The question is which pressure brings the maximum zone-centre phonon frequency without LO shift of CaSe (rock salt) to 199 cm⁻¹ within 2 cm⁻¹. It is answered by runs with PBE in CP2K 2026.2. Runs are possible only at 0, 2, 4 and 6 GPa.

At 0 GPa, the first calculation gives 172 cm⁻¹. The first run used an end setting. Its result is too low. So the remaining candidates all lie on one side. The run at 2 GPa comes next. It yields 187 cm⁻¹.

A straight line through the last two runs reaches the target near 3.6 GPa. The nearest available setting is 4 GPa, which gives 200 cm⁻¹. This is within the tolerance of the target. The search ends with three runs in total.